InS (single layer): finding the biaxial strain in its plane that gives a chosen film height

For InS (single layer) I wanted the biaxial strain in its plane at which the film height reaches 3.136 Å, within 0.004 Å. I searched for it with PBE calculations in Quantum ESPRESSO. The available settings are -1, -0.5, 0, +0.5 and +1 %. No runs are possible between or beyond these values.

The search began at 0 %, with a result of 3.125 Å. The result lies below the target, but one run says nothing about the direction, so I added a run at +1 %. That gave 3.074 Å.

This took the value further from the target. I went the other way, to -0.5 %, and got 3.143 Å. No setting met the tolerance. The target of 3.136 Å lies between the results for -0.5 % and 0 %, which are neighbouring settings, but neither result is close enough. The closer of the two is -0.5 %, at 3.143 Å. A straight line between the two results reaches the target at about -0.31 %.